### Selection by density within a set of crystals that contain carbon

This search covers 9 crystals that contain carbon. The target is a density of 1.57 g/cm³, within 0.20 g/cm³. PBE calculations in VASP are run for one candidate at a time. Each candidate's mean atomic mass is already known. The table below shows these values.

```
candidate	structure	mean atomic mass (u)
Li2C	I4/mmm	9
BC5	P3m1	12
RhC	Cmmm	57
Y2MgC2	P-3m1	45
Al2C	P6/mmm	22
ZnC	Immm	39
Si2C	I-4m2	23
Nb3C	P6_3/mmc	73
ZrC	rock salt	52
```

The choice of candidates follows a trend seen in earlier results for crystals that contain carbon. In these, a higher mean atomic mass usually comes with a higher density.

We start with Nb3C. The calculation gives 8.19 g/cm³.

The value is above the target. The next candidate needs a lower mean atomic mass. BC5 has 12 u and gives 3.26 g/cm³.

The result exceeds the target. So we choose Li2C, whose mean atomic mass is lower at 9 u. Its result is 1.62 g/cm³.

This is the crystal that was looked for. No further candidates need to be checked.